We search 12 crystals of space group P4/mmm that contain platinum for one with a bulk modulus of 176 GPa, give or take 4 GPa, running PBEsol in VASP for one candidate at a time. The table lists the formation energy of every candidate, taken from earlier calculations.

| candidate | formation energy (eV/atom) |
|---|---|
| NiPt2Sn | −0.3815 |
| LiInPt2 | −0.5945 |
| FePt2Mo | −0.2757 |
| Ta2PtW | −0.2797 |
| Co2PtSi3 | −0.4236 |
| K2PtCl4 | −1.3751 |
| CoPtSi4 | −0.5619 |
| MnPt | −0.3903 |
| FePdPt2 | −0.1514 |
| CdPt | −0.3105 |
| FeCo2Pt3 | −0.1147 |
| ZnPt | −0.5616 |

For crystals of space group P4/mmm that contain platinum, earlier results link a higher formation energy to a higher bulk modulus in most cases. That guides which candidate comes next.

The calculation for FeCo2Pt3, our first pick, gives 246 GPa. Since the value is too high, we try Co2PtSi3, which has a lower formation energy (−0.4236 eV/atom). Result: 222 GPa. That is too high, so we move to a crystal with a lower formation energy: CoPtSi4, at −0.5619 eV/atom. It gives 178 GPa. The result meets the target of 176 GPa, so this crystal is the answer.